### Selecting among crystals of two elements by density

This section follows a search through 10 crystals of two elements for a density of 4.557 g/cm³, with a tolerance of 0.200 g/cm³, where each candidate was calculated in turn with LDA in GPAW 26.7.0.

The following table gives the known mean atomic mass of each candidate.

```
candidate,structure,mean atomic mass (u)
SiGe2,Pmn2_1,58
Al2O3,P3_121,20
SrPb,Cmcm,147
LaS,rock salt,85
Si7Sn,P3m1,39
Ca2N,R-3m,31
HfCu,CsCl type,121
ZrGe,rock salt,82
Al5W,R-3c,53
Si2Ge3,Cm,55
```

For crystals of two elements, previous results indicate that the density is mostly higher when the mean atomic mass is higher, and the search made use of this.

The first calculation, for LaS, gives a density of 5.907 g/cm³. The value is too high, which points to a crystal with a lower mean atomic mass, and SiGe2, whose mean atomic mass is 58 u, yields 4.488 g/cm³. This crystal meets the target within the tolerance and ends the search.